This search looked for the pressure that brought the Fermi velocity of TiRu (CsCl type) to 6.98 ×10⁵ m/s, within 0.01 ×10⁵ m/s, using PBEsol calculations in VASP. No runs were possible at settings other than 0, 2, 4 and 6 GPa.

At 0 GPa, the first result was 6.91 ×10⁵ m/s. The value from the first run, made at the edge of the available settings, was too low. This left settings on one side only. 4 GPa came next and gave 7.04 ×10⁵ m/s. From the last two runs, a linear estimate placed the target near 2.2 GPa. The closest setting that could be used was 2 GPa, where the value was 6.98 ×10⁵ m/s. The result matched the target of 6.98 ×10⁵ m/s within the tolerance, and no further runs were made.

All runs described above are listed below in the order in which they were carried out.

| pressure (GPa) | mean Fermi velocity (×10⁵ m/s) |
|---|---|
| 0 | 6.91 |
| 4 | 7.04 |
| 2 | 6.98 |